Log: band gap of AlGa2InS6 (R3) as a function of strain along [11-20] under uniaxial stress

I am searching for the strain along [11-20] under uniaxial stress that brings the band gap of AlGa2InS6 (R3) to 0.966 eV, within 0.003 eV. Each run is an LDA calculation in GPAW. The settings open to me are -1.5, 0, +1.5 and +3 %, and nothing else.

The first run, at 0 %, gives 0.957 eV. Below target. One run is not enough to choose a direction, so next is -1.5 %, giving 0.965 eV. Good enough: the result is within tolerance, and I made two runs in total.